This section searches 9 crystals of space group R32 for a crystal with a maximum zone-centre phonon frequency without LO shift of 551.0 cm⁻¹, to within 40.0 cm⁻¹. Each candidate in turn is calculated in SevenNet with SevenNet-l3i5. Earlier calculations give the mean nearest-neighbour distance of each candidate, as listed in the following table.

| candidate | mean nearest-neighbour distance (Å) |
|---|---|
| NaLiTa2O6 | 2.04 |
| Ca2SiCO6 | 1.62 |
| LaYAl2Se6 | 2.62 |
| RbHg2BO3F2 | 1.92 |
| CdPbO3 | 2.23 |
| IrRu5 | 2.67 |
| Al2PbB2O7 | 1.56 |
| CrAlWN3 | 2.08 |
| ZrAl2PbO6 | 1.99 |

Within crystals of space group R32, earlier results show the maximum zone-centre phonon frequency without LO shift mostly falling as the mean nearest-neighbour distance rises, so that a larger mean nearest-neighbour distance points to a lower maximum zone-centre phonon frequency without LO shift. This guides the selection.

1. The first candidate is RbHg2BO3F2, whose maximum zone-centre phonon frequency without LO shift comes out at 1195.8 cm⁻¹.
2. Since the value exceeds the target, the search moves to LaYAl2Se6, whose mean nearest-neighbour distance of 2.62 Å is larger. Its result is 283.9 cm⁻¹.
3. With the last value too low, CrAlWN3 is taken next, as its mean nearest-neighbour distance (2.08 Å) is smaller. The calculation yields 647.8 cm⁻¹.
4. A linear estimate from the two latest results places the target near a mean nearest-neighbour distance of 2.22 Å. Among the remaining candidates, CdPbO3 (2.23 Å) is closest, and its result is 535.9 cm⁻¹.

Here the target of 551.0 cm⁻¹ is met, and the crystal in question has been found after four runs.